This section shows how to search a set of 12 crystals of space group P3m1 for a Young's modulus of 195.0 GPa, within 6.0 GPa. The Young's modulus of each candidate is calculated in turn with MACE-MPA-0 in MACE. We start from earlier calculations, which provide the volume per atom of each candidate. The following table summarizes them.

<table>
<tr><th>candidate</th><th>volume per atom (Å³)</th></tr>
<tr><td>GaBAsN</td><td>13.24</td></tr>
<tr><td>Si11Pb</td><td>21.88</td></tr>
<tr><td>VGaGeC</td><td>15.42</td></tr>
<tr><td>MgCd2Co3O6</td><td>13.67</td></tr>
<tr><td>Al2CuRh2</td><td>15.34</td></tr>
<tr><td>FeCo2Ni</td><td>11.27</td></tr>
<tr><td>YZr2Ti</td><td>23.60</td></tr>
<tr><td>NiPtSi</td><td>13.76</td></tr>
<tr><td>TiVMoN3</td><td>9.57</td></tr>
<tr><td>Ta3NbCr8</td><td>14.00</td></tr>
<tr><td>Al4B4As3P5</td><td>16.93</td></tr>
<tr><td>Mn3CdSe4</td><td>27.51</td></tr>
</table>

To choose among the candidates, we can draw on earlier results for crystals of space group P3m1. In these, crystals with a larger volume per atom mostly have a lower Young's modulus.

To begin with, we calculate GaBAsN and find a Young's modulus of 127.0 GPa. The result lies below the target. We therefore turn to TiVMoN3, which has a smaller volume per atom of 9.57 Å³, and obtain 276.3 GPa. Assuming a straight line through the two most recent points, the target should correspond to a volume per atom of about 11.57 Å³. We therefore calculate FeCo2Ni, whose volume per atom of 11.27 Å³ is closest, and obtain 177.5 GPa. At this point the search has no crystal to propose. With 195.0 GPa as the goal, the results so far and the rule we followed indicate a volume per atom between 9.57 Å³ and 11.27 Å³ for the wanted crystal. None of the remaining candidates has a value in that range. For reference, the closest result was that of FeCo2Ni, at 177.5 GPa.